# Memo: strain along [010] under uniaxial stress needed to reach a target uniaxial stress for HfTi7Si8 (Pm)

The task is to locate the strain along [010] under uniaxial stress at which HfTi7Si8 (Pm) reaches a uniaxial stress of 0.959 GPa, with a tolerance of 0.200 GPa. Calculations were done with r2SCAN in the unnamed code. Only the following settings can be checked: -1, -0.5, +0.5 and +1 %.

At -1 %, the starting point, the result is -2.195 GPa.

So far the value is too low, and more stretching needs more tensile stress. On that basis -0.5 % is next. Outcome: -1.116 GPa.

On a linear estimate the target lies at about +0.46 %. Running at the nearest available setting, +0.5 %, yields 1.026 GPa.

Since this is within tolerance, the search ends after three runs.

Each run discussed so far appears in the following table, listed in the order it was made.

```
strain (%),uniaxial stress (GPa)
-1,-2.195
-0.5,-1.116
0.5,1.026
```